The task is to find the strain along [0001] under uniaxial stress for which the transverse strain of SiC (R3m) equals -0.19 %, allowing 0.02 %. Runs are done with Tersoff in LAMMPS. Only -2, -1, +1 and +2 % can be run, and nothing else is available.

Run 1, at -2 %, gives 0.23 %. The result is too high, and a crystal that is stretched in one direction usually shrinks across it. Moved to +1 % accordingly, which gives -0.10 %. The last two runs, joined by a straight line, meet the target at roughly +1.8 %. Using +2 %, the nearest available, gives -0.19 %. That meets the target of -0.19 % within tolerance. No further runs needed.

The table below gives every run, in the order carried out.

<table>
<tr><th>strain (%)</th><th>transverse strain (%)</th></tr>
<tr><td>-2</td><td>0.23</td></tr>
<tr><td>1</td><td>-0.10</td></tr>
<tr><td>2</td><td>-0.19</td></tr>
</table>